Among 9 crystals that contain barium, a crystal with an elastic constant C33 of 74.34 GPa, within 3.00 GPa, is sought. Candidates are calculated one after the other with PET-OMat-S in UPET 0.3.1. Earlier calculations provide the volume per atom of every candidate, as shown below.

```
candidate   structure  volume per atom (Å³)
Ba2VNiO6       P4/mmm                  13.1
Ba2MgHgO4      P4/mmm                  19.4
BaTaAl4Au4       P4mm                  20.2
Ba2HfTiO6        P4mm                  14.1
Ba3SrSi8          R32                  25.3
BaCaMo2O8         I-4                  15.5
BaGa4Au3       P4/mmm                  22.4
K3BaSe2Cl      P4/mmm                  40.3
BaSrPt2P2       P-3m1                  23.5
```

Earlier results for crystals that contain barium show that those with a larger volume per atom mostly have a lower elastic constant C33. This trend is used to guide the choice of candidates.

1. A first calculation was made for BaTaAl4Au4, giving 100.47 GPa.
2. That is too high, so the next candidate should have a larger volume per atom: Ba3SrSi8, with a volume per atom of 25.3 Å³. It gives 94.12 GPa.
3. The last result lies above the target, which points to a crystal with a larger volume per atom. K3BaSe2Cl, at 40.3 Å³, produces 49.02 GPa.

At this stage the search is considered complete, with no crystal found. The results so far, read together with the search rule, point to a volume per atom between 25.3 Å³ and 40.3 Å³. No untried candidate is located in that range. Of all the results, the one for Ba3SrSi8 came closest, at 94.12 GPa. The total effort amounted to three runs.